## Determination of the biaxial strain in the (0001) plane at which TiSiC2 (P3m1) attains a specified density

A value of the biaxial strain in the (0001) plane is sought for which TiSiC2 (P3m1) has a density of 3.529 g/cm³, within 0.010 g/cm³. The density is calculated with r2SCAN using the unnamed code. The available settings are restricted to -1, 0, +1 and +2 %.

The initial run is carried out at 0 % and gives 3.550 g/cm³. A value that is too high has been obtained up to this point. Given that stretching a crystal usually lowers its density, the next run is made at +2 %. The result is 3.451 g/cm³. The results at 0 % and +2 % bracket the target. The next run, at +1 %, yields 3.500 g/cm³. No available setting gives a result within the tolerance. The target of 3.529 g/cm³ lies between the results for 0 % and +1 %, which are neighbouring settings, but neither result is close enough. The closest is obtained at 0 %, with 3.550 g/cm³. A straight line between the two results reaches the target at about +0.4 %.